Using r2SCAN in VASP, we search for the pressure that gives GeSe (rock salt) a density of 5.86 g/cm³, within a tolerance of 0.01 g/cm³. In this set of calculations, runs are possible at 0, 0.5, 1 and 2 GPa and nowhere in between.

Starting at 0 GPa, we obtain 5.68 g/cm³.

We are too low at the moment. Recall that pressure raises the density. Following that, we try 0.5 GPa next, which gives 5.73 g/cm³.

Drawing a straight line through the last two results, we expect the target at about 1.80 GPa. At 2 GPa, the nearest setting we can use, the result is 5.86 g/cm³.

This lands close enough to 5.86 g/cm³, and we stop.